The aim was a mean nearest-neighbour distance of 2.2498 Å for ZnAg2SiS4 (I-4), within 0.0009 Å, by adjusting the biaxial strain in the (001) plane. All runs were PBEsol calculations in VASP. We can run at -4.5, -3, -1.5 and 0 %, but not at anything in between or beyond those.

To begin with I did a run at 0 % and got 2.2564 Å.

So far the value had come out too high. As stretching a crystal usually moves its atoms apart, the sensible next step was -1.5 %, and that run gave 2.2501 Å.

That falls within the tolerance, so no further runs were needed.